# Crystals that contain mercury screened by Young's modulus

With PBEsol in GPAW 26.7.0, 10 crystals that contain mercury are calculated one at a time until a Young's modulus within 0.50 GPa of 38.30 GPa is found. Values of mean nearest-neighbour distance from earlier calculations are given for all candidates in the table below.

| candidate | structure | mean nearest-neighbour distance (Å) |
|---|---|---|
| NaHgSb | P6_3/mmc | 3.0027 |
| MgBeHg2Te4 | P3m1 | 2.6673 |
| GaCuHg2Te4 | I-4 | 2.6243 |
| Mg3HgSe2S2 | P3m1 | 2.5096 |
| CdHg2Se3 | Cmc2_1 | 2.6411 |
| CdHgS2 | P-4m2 | 2.5280 |
| Cs2HgSnTe4 | I-42m | 3.0319 |
| MgHgS2 | P3m1 | 2.4800 |
| MgCdHgSe3 | P3m1 | 2.6078 |
| Hg6TeS5 | P31m | 2.5728 |

Earlier results for crystals that contain mercury show that those with a larger mean nearest-neighbour distance mostly have a lower Young's modulus. This guides the choice of candidates.

Candidate 1: MgCdHgSe3. Result: 40.23 GPa.

The result exceeds the target. The next candidate therefore has a larger mean nearest-neighbour distance: CdHg2Se3 (2.6411 Å), which gives 38.44 GPa.

This is the crystal that was sought, and the search ends.